The goal is a mean nearest-neighbour distance of 2.9116 Å for Cd2PbSe2S (P-3m1), give or take 0.0020 Å. The question is what biaxial strain in the (0001) plane gets there. We use PBE calculations in the unnamed code to find out. Runs were possible at a fixed set of settings only. These were 0, +1.2, +2.4 and +3.6 %.

We start at 0 %. The result is 2.8695 Å. The search tries +2.4 % next and gets 2.8970 Å. The reason for this choice is simple. The value was too low, and stretching a crystal usually moves its atoms apart. A straight line through the last two runs hits the target at about +3.7 %. The nearest available setting is +3.6 %. It gives 2.9113 Å. That is within the tolerance, and the search ends.